## Search over biaxial strain in the (010) plane for a target volume per atom in Hf3Se2S4 (Cm)

We asked at which biaxial strain in the (010) plane the volume per atom of Hf3Se2S4 (Cm) reaches 22.69 Å³, to within 0.04 Å³, and answered this with PBE+D3(BJ) calculations in VASP. Only the settings -1, -0.5, 0, +0.5 and +1 % are accessible in these calculations.

We started at 0 %, which gives 22.46 Å³.

At this point the value is too low. It is known that stretching a crystal usually gives it more volume. Following this, we chose +0.5 %, which gives 22.66 Å³.

This is within the tolerance, so the search is complete.